We wish to determine the pressure for which TiCu (P4/nmm) has a lattice parameter c of 5.7640 Å, allowing a tolerance of 0.0040 Å. Each trial is a calculation with PET-MAD-S 1.6, carried out in UPET 0.3.1. The admissible settings for a run are 0, 1.5, 3 and 6 GPa. No other values can be treated.

A first calculation at 0 GPa gives a value of 5.8395 Å. We know from physics that pressure usually shortens the lattice parameters. With the present value too high, the appropriate next setting is 1.5 GPa, and the calculation there gives 5.8199 Å. From a linear estimate based on the last two runs, the target should be reached at about 5.8 GPa. The run at 6 GPa, the nearest possible setting, gives 5.7663 Å. The result therefore meets the target within the tolerance. In total, three runs were needed.